**Log: mean nearest-neighbour distance of K2Te (antifluorite) as a function of share of K replaced by Na**

Goal: a mean nearest-neighbour distance of 3.39 Å for K2Te (antifluorite), within 0.02 Å, by tuning the share of K replaced by Na. Calculations: PBE in VASP. My runs have to be done at one of 0, 25, 50, 75 and 100 %.

First setting tried: 100 %. Result: 3.17 Å.

My starting point was already at the end of the range, and the result there was too low. That leaves only one direction to go, so the next run was 75 %, which gave 3.26 Å.

Drawing a straight line through the last two points puts the target near 39 %. At 50 %, the nearest available, the result is 3.39 Å.

That matches 3.39 Å within tolerance. Done.